A crystal with a set formation energy among crystals that contain lead

The aim is to find, among 12 crystals that contain lead, one with a formation energy of -0.709 eV/atom, within 0.090 eV/atom. Candidates are calculated one by one with r2SCAN in VASP. Each candidate's mean atomic mass is known in advance and listed below.

| candidate | mean atomic mass (u) |
|---|---|
| HfSnPb2O6 (I4mm) | 80.8 |
| ZrSnPb2O6 (Cm) | 72.0 |
| MgSnPbSe3 (P3m1) | 97.9 |
| Sn5PbTe6 (C2/m) | 130.5 |
| MgPb2Te2Se (I4mm) | 128.8 |
| BaSrPb2O6 (P4/mmm) | 73.5 |
| GeSn2Pb7 (Imm2) | 176.0 |
| ZrSnPb2O6 (Amm2) | 72.0 |
| PbP2H5CI3 (Amm2) | 55.6 |
| Nb6GaPb (Pm-3) | 104.3 |
| Pb2OF2 (Cmmm) | 93.7 |
| PtSiPb (half-Heusler) | 143.5 |

Within crystals that contain lead, earlier results indicate that the formation energy is mostly higher where the mean atomic mass is higher. This guides which candidate comes next.

For HfSnPb2O6, the first candidate, the formation energy comes out as -2.240 eV/atom.

This is too low, so the next candidate has a higher mean atomic mass: Sn5PbTe6, at 130.5 u. It gives -0.302 eV/atom.

A straight line through the last two results puts the target at a mean atomic mass of about 120.1 u. Of the remaining candidates, MgPb2Te2Se comes nearest, at 128.8 u, and gives -0.697 eV/atom.

MgPb2Te2Se meets the target with -0.697 eV/atom, after three runs.